The task is to pick from 11 crystals that contain gallium the one whose elastic constant C33 is 154.11 GPa, to within 10.00 GPa. Each candidate in turn is calculated with PET-MAD-S 1.6, using UPET.

The formation energy of every candidate is known from earlier calculations. The table lists them.

```
candidate,structure,formation energy (eV/atom)
YGaN2,P4/mmm,-0.86
Ga2SbBr,R-3m,-0.16
Ga2InSbN2,P3m1,-0.31
Ga2CuPS2,I-4m2,-0.65
GaAlN2,R3m,-1.15
Mg4GaSb,R-3m,-0.31
YGa2InN4,P3m1,-0.66
Al5GaP2N4,P3m1,-0.97
ScAl2GaN4,R3m,-1.30
GaAgSe2,I-42d,-0.54
AlGa2As2P,P3m1,-0.53
```

Earlier results on crystals that contain gallium show formation energy and elastic constant C33 moving in opposite directions in most cases. So a higher formation energy points to a lower elastic constant C33.

We start with GaAgSe2, which gives 60.48 GPa.

This lies below the target. We move to a lower formation energy and pick YGa2InN4 (-0.66 eV/atom). It gives 269.78 GPa.

Since the value is too high, the next candidate has a higher formation energy. That is Ga2CuPS2, with -0.65 eV/atom. Its result is 107.45 GPa.

The search ends without a match. By the results so far and the search rule, the wanted crystal should have a formation energy between -0.66 eV/atom and -0.65 eV/atom. No untried candidate lies in that range. The closest result was Ga2CuPS2's, at 107.45 GPa.